**A target Debye temperature among crystals with the rock-salt structure**

The aim is to find, among 10 crystals with the rock-salt structure, one with a Debye temperature of 467.1 K, to within 30.0 K. The Debye temperature is calculated with optB88-vdW in CP2K, one candidate at a time. Earlier calculations give the following volume per atom for each candidate.

```
candidate	volume per atom (Å³)
TiN	9.60
ZrN	12.27
VC	9.05
LuS	19.26
LaS	25.64
CaS	23.15
MgS	18.00
HfN	11.59
TiC	10.21
NbC	11.45
```

Earlier results suggest that, within crystals with the rock-salt structure, the Debye temperature is mostly lower where the volume per atom is larger. This informs the next choice.

1. Starting with MgS, the calculated Debye temperature is 603.6 K.
2. That is too high. The next candidate has a larger volume per atom: CaS (23.15 Å³), which gives 470.6 K.

The result for CaS, 470.6 K, meets the target of 467.1 K.